For Mn6Ga2CN (P4/mmm), the aim is to find the strain along [001] under uniaxial stress at which the density becomes 7.65 g/cm³, within 0.01 g/cm³. This was done with PBE, using VASP 6.6.1. I should say that runs are possible at -2.25, -1.5, -0.75 and 0 % and at nothing in between.

The first setting tried was 0 %, and it gave 7.55 g/cm³. The value so far is too low. Since stretching a crystal usually lowers its density, the next setting belongs on the side that corrects this, so I tried -1.5 %, which gives 7.62 g/cm³. A linear estimate from the last two runs gives about -2.14 %. The next run was therefore at -2.25 %, the nearest available setting, with a result of 7.65 g/cm³. That meets the target within the tolerance, so there was no need to go further. In all, the search used three runs.